The task is to find the biaxial strain in the (110) plane at which the strain normal to the plane of Sr2ZrSnO6 (P4/m) reaches 0.49 %, within 0.06 %. Calculations with PET-OMat-S in UPET answer this. Calculations are available only at -1, -0.5, +0.5 and +1 %.

Run 1 is at +0.5 % and gives -0.30 %.

A result that is too low calls for a change of setting. The change is chosen because a crystal that is stretched in a plane usually gets thinner across it. -0.5 % is taken next. It yields 0.29 %.

The last two runs define a straight line. It meets the target at about -0.84 %. The next run is at -1 %, the nearest available setting, and gives 0.61 %.

Settings -1 % and -0.5 % are neighbours. One result lies above 0.49 %, the other below it. Both are outside the tolerance. The closer result belongs to -1 % and is 0.61 %. A linear estimate places the target at about -0.81 %.